The biaxial strain in the (0001) plane required for NaCoO2 (R-3m) to have a mean nearest-neighbour distance of 2.0385 Å, within a tolerance of 0.0009 Å, is found through a series of r2SCAN calculations in GPAW 26.7.0. Runs can be carried out at -0.5, 0, +0.5 and +1 %, and at no other setting.

A first calculation at 0 % yields 2.0321 Å.

It is known that stretching a crystal usually moves its atoms apart. As the result so far is too low, the search moves to +1 %, where the value is 2.0411 Å.

By a linear estimate through the last two points, the target lies at about +0.71 %. The next run therefore uses +0.5 % and gives 2.0366 Å.

The search concludes without success. The target of 2.0385 Å lies between the values for the adjacent settings +0.5 % and +1 %, and both miss it by more than the tolerance. The closer value, 2.0366 Å, belongs to +0.5 %. A linear estimate puts the required setting at about +0.71 %.